From 11 crystals of three elements, a crystal with a volume per atom of 29.0 Å³, within 0.7 Å³, was sought. Each candidate was calculated individually with PBE in VASP 6.6.1. The search was guided by the known mean atomic mass of each candidate, given in the table below.

```
candidate             mean atomic mass (u)
Al7Fe3Ge3 (P6_3/mmc)                    44
Ru6Si2Ge (P-62m)                        82
Sc2PN (P4/mmm)                          34
V9Mn3B8 (P2/m)                          35
Ga2TeS (Pmn2_1)                         75
CuSO4 (I-4)                             27
BiSbS3 (C2)                             85
MnMo3C3 (Cmcm)                          54
La2Mn3Ge5 (Ibam)                        81
Si6GePb (P3m1)                          56
Al4Ni12C (P4/mmm)                       48
```

Earlier results for crystals of three elements showed that those with a higher mean atomic mass mostly had a larger volume per atom. This guided the choice of candidates. Starting with CuSO4, we obtained 13.9 Å³. Since the value fell short of the target, the next candidate had a higher mean atomic mass. This was Ga2TeS (75 u), which gave 28.7 Å³. With this result, the crystal that was looked for had been found.